Which pressure gives Ba2ZrTiO6 (Fm-3m) the wanted density

Search log for Ba2ZrTiO6 (Fm-3m): which pressure gives a density of 6.9 g/cm³, with a tolerance of 0.1 g/cm³? Each point is a PET-OMAD-S calculation in UPET 0.3.1. Only 0, 5, 10 and 20 GPa are available as settings for the runs.

A first run is made at 0 GPa and gives 6.3 g/cm³.

With the value too low and the fact that pressure raises the density, 5 GPa is the next setting to run. It yields 6.4 g/cm³.

Not far enough yet. Continuing to 10 GPa yields 6.6 g/cm³.

Fitting a straight line to the last pair of runs points to about 17.5 GPa. At 20 GPa, the nearest setting on offer, the result is 6.9 g/cm³.

That is within tolerance, so the search stops here.